Screening of crystals of space group P3m1 for mean nearest-neighbour distance

The search seeks, among 13 crystals of space group P3m1, one with a mean nearest-neighbour distance of 2.704 Å to within 0.020 Å, calculating each candidate in turn with SevenNet-l3i5 in SevenNet 0.13.0.

Each candidate's mean atomic mass, known in advance, is given below.

\begin{tabular}{lr}
\hline
candidate & mean atomic mass (u) \\
\hline
Zn5HgTe6 & 107.76 \\
MgZn2Cd3O6 & 49.02 \\
Ga2InSbAs2 & 87.64 \\
SrZn2CO & 49.28 \\
Al8As7P & 48.21 \\
HfNbMo2N4 & 64.92 \\
HfTaCN & 96.36 \\
AlGa2Sb2As & 80.81 \\
Co2NiRh & 69.87 \\
MgZnHgSe3 & 87.86 \\
MgBeSe2 & 47.81 \\
HfTi4NbN6 & 45.58 \\
B3BiAs2 & 65.21 \\
\hline
\end{tabular}

Earlier results for crystals of space group P3m1 show that those with a higher mean atomic mass mostly have a larger mean nearest-neighbour distance, which guides the choice of candidates.

The first candidate, Ga2InSbAs2, gives a mean nearest-neighbour distance of 2.558 Å.

To raise the result, HfTaCN, with a higher mean atomic mass of 96.36 u, is calculated next: 2.252 Å.

With HfTaCN the result moved away from the target, so mean atomic mass is an imperfect guide. Since the value is too low, Zn5HgTe6 follows, with its higher mean atomic mass of 107.76 u. The result is 2.694 Å.

This crystal meets the criterion, and the search concludes after three runs.